Runs with r2SCAN in the unnamed plane-wave code are used to find a crystal with a work function of 5.32 eV, within 0.10 eV. There are 12 films with (001) faces that contain sulfur to choose from, and they are calculated one at a time. The mean nearest-neighbour distance of each candidate is known from earlier calculations. The table lists these values.

| candidate | crystal structure | film | mean nearest-neighbour distance (Å) |
|---|---|---|---|
| LuYS2(001) | – | 11 Å, Y at the surface | 2.68 |
| Cu4BiAs3S4(001) | – | 11 Å, Bi at the surface | 2.25 |
| Cu4AgAs3S4(001) | – | 11 Å, Ag at the surface | 2.24 |
| CuAsS(001) | Pnma | 8.0 Å | 2.20 |
| NiSbS(001) | P2_13 | 11.7 Å | 2.38 |
| CoMo2S4(001) | C2/m | 10.8 Å | 2.27 |
| NbPS(001) | Immm | 18.0 Å | 2.47 |
| LuScS2(001) | – | 11 Å, Sc at the surface | 2.61 |
| Sn4S5(001) | I4/m | 8.3 Å | 2.66 |
| LuS(001) | – | 11 Å, Lu at the surface | 2.66 |
| RuS2(001) | Pnnm | 3.6 Å | 2.20 |
| LuZrS2(001) | – | 11 Å, Zr at the surface | 2.64 |

For films with (001) faces that contain sulfur, earlier results link mean nearest-neighbour distance and work function. A higher value of one mostly comes with a lower value of the other. The choice of candidates follows this. The search starts with NiSbS(001). The result is 4.80 eV. Too low a value calls for a smaller mean nearest-neighbour distance. The next candidate is CoMo2S4(001), at 2.27 Å. The result is 5.25 eV. This is within the tolerance. This crystal is the one sought.